# Picking a crystal by its shear modulus from elemental crystals

Which of these 8 elemental crystals has a shear modulus of 158.9 GPa, within 4.0 GPa? We calculate the shear modulus for one candidate at a time, using MS2 in VASP.

Each candidate's volume per atom is known from earlier calculations, as shown in this table:

<table>
<tr><th>candidate</th><th>volume per atom (Å³)</th></tr>
<tr><td>V (bcc)</td><td>13.14</td></tr>
<tr><td>W (bcc)</td><td>15.74</td></tr>
<tr><td>Nb (bcc)</td><td>18.06</td></tr>
<tr><td>Cu (fcc)</td><td>11.13</td></tr>
<tr><td>Pd (fcc)</td><td>14.61</td></tr>
<tr><td>Te (P3_121)</td><td>32.72</td></tr>
<tr><td>Au (fcc)</td><td>16.88</td></tr>
<tr><td>Mo (bcc)</td><td>15.58</td></tr>
</table>

Earlier results tell us something useful about elemental crystals: when the volume per atom is larger, the shear modulus is mostly lower. This guides which candidate we pick.

The first candidate is Te, which gives 19.3 GPa. We are below the target, which points to a smaller volume per atom. The next candidate is W, with a volume per atom of 15.74 Å³, and it gives 161.3 GPa. This crystal meets the target of 158.9 GPa, so no more candidates need to be checked. In total the search took two runs.